Which of the crystals that contain titanium has the wanted effective hole mass

Among 8 crystals that contain titanium, one is sought whose effective hole mass lies within 0.04 mₑ of 0.72 mₑ. Candidates are calculated one after the other, using rVV10 in the unnamed plane-wave code. The table lists the band gap of each candidate, taken from earlier calculations.

| candidate | structure | band gap (eV) |
|---|---|---|
| ZrTiSe3S3 | Pm | 0.4 |
| TiSn3Se3S5 | P3m1 | 0.3 |
| Hf3TiS8 | P-3m1 | 0.4 |
| ZrTiSe2S4 | Pm | 0.3 |
| HfTi2Ge3O9 | P4mm | 1.5 |
| HfTi2GeO8 | Pmm2 | 1.9 |
| Ca2TiSnO6 | P4mm | 2.0 |
| TiSnPb2O6 | P4mm | 1.1 |

For crystals that contain titanium, the band gap and the effective hole mass mostly rise together. Earlier results show this. The choice of the next candidate follows it.

1. The first candidate is ZrTiSe2S4. Its effective hole mass comes out at 0.40 mₑ.
2. Too low. ZrTiSe3S3 is chosen next for its larger band gap of 0.4 eV. The result is 0.50 mₑ.
3. Below the target. The search turns to TiSnPb2O6, whose band gap is 1.1 eV, a larger value. Its result is 0.64 mₑ.
4. A straight line through the last two results puts the target at a band gap of about 1.5 eV. Of the candidates left, HfTi2Ge3O9 comes nearest, with 1.5 eV. It gives 0.74 mₑ.

This crystal is the match. The search took four runs.